The task was to find the biaxial strain in the (001) plane that brought the in-plane stress of GaAlN2 (P4/mmm) to -7.94 GPa, within 0.70 GPa. Calculations were done with LDA in SIESTA 5.4.2. The search was limited to the settings for which runs were possible, namely -1.6, -0.8, +0.8 and +1.6 %.

Starting at +1.6 %, we obtained 6.66 GPa.

The value was too high. Since more stretching needs more tensile stress, the next run used -0.8 %, which gave -3.94 GPa.

A straight line through the last two runs reached the target at about -1.71 %. The nearest available setting was -1.6 %, which gave -8.20 GPa.

It was within the tolerance, so the search stopped there.